## Finding the pressure that gives KNbCu2Se4 (Ama2) a target volume per atom

This page tracks a search for the pressure that brings the volume per atom of KNbCu2Se4 (Ama2) to 23.5 Å³ within 0.2 Å³, with each run done in Quantum ESPRESSO at the PBE level. The calculations can only be carried out at 0, 1, 2 and 4 GPa, so the answer has to come from among these settings.

The search begins at 0 GPa, where the value is 26.8 Å³.

Our current value is too high. Physics points the way here: pressure lowers the volume per atom. Following that, we moved to 2 GPa and obtained 24.8 Å³.

Fitting a straight line through the two most recent results gives about 3.3 GPa, and the nearest setting, 4 GPa, yields 23.4 Å³.

With that, the result sits within the tolerance of the target, and the search closes after three runs.